# How the strain along [100] under uniaxial stress sets the density of Ti3Ta2Al11 (P4mm)

Our target is a density of 5.288 g/cm³ for Ti3Ta2Al11 (P4mm), within 0.004 g/cm³, and the setting to vary is the strain along [100] under uniaxial stress. Each run is a PET-OMAD-S calculation in UPET. The calculations can only be run at a fixed set of settings, however: 0, +1.2, +2.4 and +3.6 %.

A first calculation at 0 % comes out at 5.339 g/cm³. Because stretching a crystal usually lowers its density, a value that is too high points towards +2.4 %. Running that setting yields 5.286 g/cm³. That settles it: +2.4 % gives 5.286 g/cm³, close enough to 5.288 g/cm³, after two runs.